The aim was to find the biaxial strain in the (001) plane that brings the minimum direct gap of TiSnPb2O6 (Pmm2) to 1.859 eV, within 0.010 eV. The calculations used PBE in GPAW 26.7.0. The calculations are limited to -1.6, -0.8, 0, +0.8 and +1.6 %.

At +1.6 %, the first calculation gave 1.763 eV. The search began at an extreme setting. That run gave a value below the target. All remaining candidates therefore lie on one side. The next run, at +0.8 %, gives 1.829 eV. The last step went the right way but not far enough, so the next run was at 0 %, further on. It gave 1.897 eV. The search ends without a suitable setting. The neighbouring settings 0 % and +0.8 % bracket the target of 1.859 eV. Both results lie outside the tolerance. The nearer result is 1.829 eV, obtained at +0.8 %. Linear interpolation places the target at about +0.45 %.